I want the pressure that brings the change in volume per atom of Ba2ZrTiO6 (Fm-3m) to -2.959 %, within 0.300 %, and I find it through SevenNet-l3i5 calculations in SevenNet 0.13.0. Only the following settings can be used for a run: 5, 10, 15 and 20 GPa.

Starting at 10 GPa, I get -5.529 %. Since the result is too low and one point does not show the direction, I add a run at 5 GPa. It yields -2.967 %. This result is close enough to the target of -2.959 %, and I end the search after two runs.